### Search among sheets that contain molybdenum for a given minimum direct gap

This search covers 11 sheets that contain molybdenum. It seeks a minimum direct gap of 1.337 eV (tolerance 0.020 eV) and calculates it with rev-vdW-DF2 in CP2K for one candidate at a time.

Earlier calculations give the following mean nearest-neighbour distance for the candidates.

```
candidate          form  mean nearest-neighbour distance (Å)
MoTeS      single layer                               2.5403
MoS2           4 layers                               2.4133
WMoSeS3    single layer                               2.4327
W2MoSe2S4      2 layers                               2.4411
MoTeSe     single layer                               2.6142
WMoO6          2 layers                               1.7841
W2MoSe3S3      2 layers                               2.4560
WMoSe2S2       2 layers                               2.4596
WMoS4          2 layers                               2.4103
MoSeS      single layer                               2.4616
MoSe2          4 layers                               2.5490
```

Among sheets that contain molybdenum, a larger mean nearest-neighbour distance has mostly gone with a smaller minimum direct gap in earlier results, and the choice follows this.

W2MoSe2S4 is run first and yields 1.637 eV.

That is too high, so a crystal with a larger mean nearest-neighbour distance is next: MoTeSe, at 2.6142 Å. It gives 1.247 eV.

On a straight line through the last two points, the target lies near a mean nearest-neighbour distance of 2.5743 Å. MoSe2 (2.5490 Å) is nearest and yields 1.324 eV.

That matches the target of 1.337 eV, so this is the crystal sought. The search ends after three runs.